### Finding the biaxial strain in the (0001) plane that gives In2S3 (P-3m1) its wanted band gap

For In2S3 (P-3m1), we search for the biaxial strain in the (0001) plane that brings the band gap to 1.33 eV, within 0.01 eV. Each run uses HSE06@PBE in GPAW 26.7.0. Before these calculations, the crystal structures were relaxed with PBE+D3(BJ). The available runs use -2, -1, 0, +1 and +2 %, and nothing lies in between.

We start at 0 % and obtain 1.27 eV.

This is too low, and a single run does not show which way to go. A second run at +1 % gives 1.22 eV.

A straight line through the last two runs reaches the target at about -1.2 %. The nearest available setting is -1 %, and it gives 1.30 eV.

A linear estimate from the last two runs puts the target near -1.8 %. We run the nearest available setting, -2 %, and obtain 1.33 eV.

This lies within the tolerance, so the search stops after four runs.